For WO3 (P6/mmm), runs with PBEsol in SIESTA search for the strain along [0001] under uniaxial stress that brings the density to 6.48 g/cm³, within 0.01 g/cm³. Sampling is restricted to -1.6, -0.8, 0, +0.8 and +1.6 %, with nothing in between.

The search begins at +0.8 %, with a result of 6.34 g/cm³. Next is -0.8 %, chosen because stretching a crystal usually lowers its density and the value so far is too low. It gives 6.43 g/cm³. Drawing a straight line through the last two points puts the target near -1.69 %, so -1.6 % comes next and gives 6.48 g/cm³. That meets the target of 6.48 g/cm³: -1.6 %, with 6.48 g/cm³, after three runs.